The target is a mean nearest-neighbour distance of 2.0588 Å for AlGaIn5N7 (R3m), within 0.0020 Å. I varied the biaxial strain in the (0001) plane and calculated each setting with PBE in the unnamed code. I can only run it at -2.4, -1.2, 0, +1.2 and +2.4 %.

Starting at 0 %, I got 2.0704 Å. Right now the value is too high. Since stretching a crystal usually moves its atoms apart, I moved to −2.4 %. The value there is 2.0504 Å. A linear estimate through the last two runs points to about −1.4 %. −1.2 % is the nearest setting available, and it gives 2.0601 Å. That result meets the target within the tolerance. No further runs are needed.

For reference, this is the full list of runs in order.

<table>
<tr><th>strain (%)</th><th>mean nearest-neighbour distance (Å)</th></tr>
<tr><td>0</td><td>2.0704</td></tr>
<tr><td>−2.4</td><td>2.0504</td></tr>
<tr><td>−1.2</td><td>2.0601</td></tr>
</table>